Among 15 crystals of space group C2, which reaches a minimum direct gap of 1.109 eV to within 0.200 eV? Calculations with VASP at the LDA level, one crystal at a time, decide it. All crystal structures had been relaxed with PBEsol before these calculations.

The mean atomic mass is already known for all candidates:

```
candidate  mean atomic mass (u)
Ge3CO8                    29.82
La2TaNbO8                 56.64
YScSi2O7                  27.46
LaScSi2O7                 32.00
BaLaBiI8                 136.40
Hf3GeO8                   61.34
Hf2SnO6                   63.52
LaYNb2O8                  45.13
Ga3In2N5                  50.88
LuYTa2O8                  62.81
CO2                       14.67
Si2SnO6                   30.10
Si2CO6                    18.24
LuYSi2O7                  39.28
LaYTa2O8                  59.81
```

Earlier results for crystals of space group C2 show that those with a higher mean atomic mass mostly have a smaller minimum direct gap, which guides the choice.

1. We start with LaYNb2O8, which gives 3.651 eV.
2. Too high. Next is Hf2SnO6, with the higher mean atomic mass of 63.52 u, giving 3.544 eV.
3. Since the value is too high, we pick BaLaBiI8 with its higher mean atomic mass (136.40 u) and obtain 1.218 eV.

The target, 1.109 eV, is met within tolerance, so the search ends with this crystal after three runs.